Transverse speed of sound of crystals of space group P4/mmm that contain oxygen: search for a target value

The search looks among 11 crystals of space group P4/mmm that contain oxygen for one with a transverse speed of sound of 2.25 km/s, within 0.07 km/s. Candidates are calculated one by one with CHGNet 0.3.0 in the chgnet package. Below, each candidate is listed with its known mean atomic mass.

| candidate | mean atomic mass (u) |
|---|---|
| MnCuO2 | 37.6 |
| La3Al2FeO9 | 44.7 |
| Sr2ZrMnO6 | 41.7 |
| Ca2TiGeO6 | 29.7 |
| Sr2TiMnO6 | 37.4 |
| LaPrV2O6 | 47.8 |
| Ba2NbBiO6 | 67.3 |
| SrCaAl2O6 | 27.8 |
| Ba2BiSbO6 | 70.1 |
| WMoO6 | 47.0 |
| SrCuO2 | 45.8 |

Earlier results for crystals of space group P4/mmm that contain oxygen show that those with a higher mean atomic mass mostly have a lower transverse speed of sound. This trend guided the choice of candidates. The search starts with Sr2ZrMnO6, which gives 3.52 km/s. With the value too high, the next candidate is Ba2NbBiO6, with a higher mean atomic mass (67.3 u). It yields 2.31 km/s. The search ends with this crystal, which meets the target of 2.25 km/s after two runs.